## Finding the pressure that gives Mg2Si (antifluorite) a wanted lattice parameter a

At which pressure does the lattice parameter a of Mg2Si (antifluorite) reach 6.243 Å, within 0.010 Å? This is answered with PET-OMAD-S calculations in UPET. Possible runs are restricted to the settings 0, 2, 4 and 6 GPa.

At 0 GPa the result is 6.322 Å.
Current value: too high. Because pressure usually shortens the lattice parameters, the search moves toward 4 GPa. Result: 6.187 Å.
Drawing a straight line through the last two points puts the target near 2.3 GPa. We run at 2 GPa, the closest setting, and get 6.247 Å.
Since this lies within the tolerance, the setting is accepted and the search ends.